Screening crystals of three elements by net spin moment per atom

There are 8 crystals of three elements to choose from. We want one whose net spin moment per atom is 1.251 μB, within 0.040 μB, and we calculate one candidate at a time with revPBE in VASP 6.6.1. We start from values found in earlier calculations. The following table gives the mean nearest-neighbour distance for each candidate.

| candidate | structure | mean nearest-neighbour distance (Å) |
|---|---|---|
| VFeC | P3m1 | 1.965 |
| VBe3O4 | Pm-3m | 1.971 |
| PdMoSi | half-Heusler | 2.574 |
| Mg3VO4 | Pm-3m | 2.150 |
| GaFe2Au | P4/mmm | 2.664 |
| CoMoSi | half-Heusler | 2.410 |
| TiCo2Mo | Heusler | 2.610 |
| NiMoSi | half-Heusler | 2.436 |

Earlier results for crystals of three elements show that those with a larger mean nearest-neighbour distance mostly have a larger net spin moment per atom. We use this to guide the choice. Our first calculation is for Mg3VO4. The net spin moment per atom is 0.000 μB. The result falls short of the target. So we look for a larger mean nearest-neighbour distance and take TiCo2Mo, with 2.610 Å. Its result is 0.909 μB. The value is below the target. We therefore choose GaFe2Au, which has a larger mean nearest-neighbour distance of 2.664 Å, and obtain 1.279 μB. This crystal meets the target of 1.251 μB. The search took three runs.